Finding a crystal with a set band gap among crystals that contain sulfur

The task was to find, among 9 crystals that contain sulfur, one whose band gap was 3.3 eV within 0.1 eV. Candidates were calculated one at a time with RPBE in the unnamed code. Below is the mean atomic mass of each candidate, which was known before the search.

```
candidate            mean atomic mass (u)
TaS2 (CdI2 type)                    81.69
Li2S (antifluorite)                 15.31
ZnS (P6_3mc)                        48.72
HgS (zinc blende)                  116.33
KNi2S2 (I4/mmm)                     44.12
Rb2S (antifluorite)                 67.67
PbS (rock salt)                    119.63
Na2S (antifluorite)                 26.01
CdS (zinc blende)                   72.23
```

Among crystals that contain sulfur, earlier results had shown that the band gap was mostly smaller where the mean atomic mass was higher. We used this to pick candidates. The band gap of Li2S, the first candidate, was 3.6 eV. Since the result was too high, we chose KNi2S2, with a higher mean atomic mass of 44.12 u. It gave 0.0 eV. From a straight line through the two latest results, the target lay near a mean atomic mass of 17.71 u. We took Na2S, at 26.01 u, and obtained 2.7 eV. The results from three runs and the search rule narrowed the mean atomic mass of the wanted crystal to between 15.31 u and 26.01 u. No untried candidate fell inside those bounds, so the search ended without a find. The closest value obtained was 3.6 eV, for Li2S.